Which of 13 films that contain scandium has an ionisation energy of 4.78 eV, within 0.20 eV? We calculate the ionisation energy one candidate at a time with PBE in VASP. Earlier calculations provide the following mean nearest-neighbour distances for the candidates.

```
candidate,crystal structure,film,mean nearest-neighbour distance (Å)
La2ScAlO6(11-20),R-3,5.6 Å,1.9929
Y2ScAlN4(11-20),R3m,6.6 Å,2.0617
ScN(110),rock salt,6.4 Å,2.0818
Sc2Si2O7(110),C2/m,5.1 Å,1.7184
ScCuS2(11-20),P3m1,7.5 Å,2.3148
ScZnInO4(11-20),R3m,6.9 Å,1.9978
YScInN3(010),Imm2,4.7 Å,2.2588
Sc3AlInN5(010),Imm2,9.0 Å,2.1732
ScInCu2O4(11-20),P-3m1,6.6 Å,1.8966
Sc2O3(0001),R-3c,9.4 Å,2.0391
YSc3Al2In3N9(010),–,"7 Å, Al at the surface",2.1774
ScInCdO4(11-20),R3m,3.5 Å,2.0668
ScPO4(110),I4_1/amd,9.4 Å,1.6540
```

For films that contain scandium, earlier results suggest that the ionisation energy is mostly lower where the mean nearest-neighbour distance is larger, and the search follows this trend.

1. Our first calculation, for ScN(110), yields 3.50 eV.
2. Since the value falls short, we try ScInCu2O4(11-20), whose mean nearest-neighbour distance is smaller at 1.8966 Å. It gives 4.63 eV.

That matches the target of 4.78 eV, so this is the crystal sought.